# A target formation energy sought within crystals that contain niobium

The question addressed here is which of 10 crystals that contain niobium reaches a formation energy of -2.9728 eV/atom, with a tolerance of 0.0600 eV/atom. It is answered by calculating the formation energy with r2SCAN in VASP 6.6.1, candidate by candidate.

The table below gives the known mean atomic mass for every candidate.

| candidate | structure | mean atomic mass (u) |
|---|---|---|
| HfTi4NbC6 | P3m1 | 44.6 |
| HfTiNbN3 | P3m1 | 60.2 |
| Ti2NbWSi4 | Pmm2 | 60.6 |
| YNbV5Sn6 | Cmm2 | 88.4 |
| TiNb3O8 | Cmmm | 37.9 |
| Ti2TaNbV2N6 | C2 | 46.3 |
| NbGeSnC | P3m1 | 74.1 |
| HfTa2Nb2C5 | R3m | 78.6 |
| Nb2Mo2Se3S3 | Pm | 71.1 |
| TaNbP2 | P1 | 84.0 |

Previous results for crystals that contain niobium suggest that the formation energy is mostly higher when the mean atomic mass is higher, and the candidates are chosen accordingly. For the first candidate, NbGeSnC, the calculation yields 0.6341 eV/atom. Too high, so HfTi4NbC6 is tried next, with a lower mean atomic mass of 44.6 u. Its result is -0.9762 eV/atom. With the value too high, TiNb3O8 is chosen next for its lower mean atomic mass of 37.9 u. The calculation returns -2.9527 eV/atom. The deviation from the target is within the tolerance, which identifies this crystal as the one sought.